Searching films with (100) faces for a target ionisation energy

This record follows a search through 12 films with (100) faces for an ionisation energy of 10.02 eV, within 0.20 eV. Each candidate is calculated in turn with HSE06@PBE, using GPAW 26.7.0. All crystal structures were first relaxed with PBE, and the calculations were then done on those structures. The table below lists the band gap of each candidate, taken from earlier calculations.

| candidate | crystal structure | film | band gap (eV) |
|---|---|---|---|
| SiO2(100) | rutile | 6.3 Å | 6.5 |
| BaSrF4(100) | Pmn2_1 | 8.0 Å | 7.9 |
| Zn2CdS3(100) | I-4m2 | 3.9 Å | 3.4 |
| Ga5AsP4(100) | Imm2 | 7.9 Å | 1.9 |
| Si4Ge(100) | C2/m | 11.3 Å, H-capped | 1.8 |
| MgF2(100) | rutile | 7.0 Å | 8.6 |
| SrAgSeF(100) | P4/nmm | 4.2 Å | 1.9 |
| LaLuS3(100) | P2_1/m | 6.9 Å | 3.3 |
| Cd2SnF6(100) | I4/mmm | 4.0 Å | 3.0 |
| GaIn2N3(100) | Cmc2_1 | 15.6 Å | 1.2 |
| Ga2InN3(100) | Cmc2_1 | 15.0 Å | 2.1 |
| LiP5(100) | Pna2_1 | 5.2 Å | 1.3 |

Earlier results for films with (100) faces show that those with a larger band gap mostly have a higher ionisation energy. This guides the choice of the next candidate.

First we calculate GaIn2N3(100), which gives 5.89 eV.

Since the value falls short of the target, SiO2(100) was taken next because of its larger band gap of 6.5 eV. The result is 10.09 eV.

SiO2(100) meets the target with 10.09 eV. The search took two runs.